Goal: a minimum direct gap of 5.13 eV (within 0.01 eV) for ZrTi2GeO8 (Cm), to be reached by adjusting the pressure. All runs used GLLB-SC in GPAW. Structures used here came from an earlier relaxation with r2SCAN. Runs were possible only at 0, 2.5, 5 and 10 GPa.

First run at 5 GPa: 5.17 eV. Since the value was too high and one run gave no direction, the next run was placed at 0 GPa. Result: 5.10 eV. A straight line through the last two runs reached the target at about 2.1 GPa. The nearest available setting was 2.5 GPa, which gave 5.13 eV. The result lay within the tolerance, so the search stopped there.